### Tuning the minimum direct gap of ZnCd2Cl6 (single layer) through the biaxial strain in its plane

The question is at what biaxial strain in its plane the minimum direct gap of ZnCd2Cl6 (single layer) equals 3.962 eV, give or take 0.006 eV. Each run is an LDA calculation in FLEUR MaX-R8.1. Keep in mind that runs are restricted to 0, +1.2, +2.4 and +3.6 %.

A first run at +2.4 % comes out at 4.009 eV. That is too high. One run alone does not tell which way to go, so the next is at +3.6 %. It gives 3.963 eV. Good enough. The search is finished.